We search for the biaxial strain in the (0001) plane that brings the volume per atom of ZnCdSeS (P3m1) to 22.04 Å³ within 0.03 Å³, using LDA in GPAW 26.7.0. The setup permits calculations at -2.25, -1.5, -0.75 and 0 % and at no other settings.

At 0 %, the first run yields 22.48 Å³. The current result is too high, and stretching a crystal usually gives it more volume. The search therefore tries -0.75 % next and obtains 22.26 Å³. The linear estimate from the last two runs puts the target near -1.50 %. We run the closest setting, -1.5 %, and get 22.04 Å³. This lies within the tolerance around the target of 22.04 Å³, so the search stops after three runs.